**Finding the biaxial strain in the (001) plane at which GaIn2Se3 (C2/m) reaches a chosen density**

The question is at which biaxial strain in the (001) plane the density of GaIn2Se3 (C2/m) reaches 5.973 g/cm³, to within 0.008 g/cm³. We answer it by calculation with LDA in CP2K. It is worth stating the constraint explicitly: the only settings available for runs are -4.5, -3, -1.5 and 0 %.

The first calculation is done at 0 %. It gives 6.128 g/cm³. With the first run at one end of the range and its value too high, there is only one direction left to search. -3 % comes next and yields 6.033 g/cm³. From a linear estimate based on the last two runs, the target should lie near -4.9 %. The run at -4.5 %, as close as the settings allow, gives 5.969 g/cm³. This is within the tolerance, and the search is complete after three runs.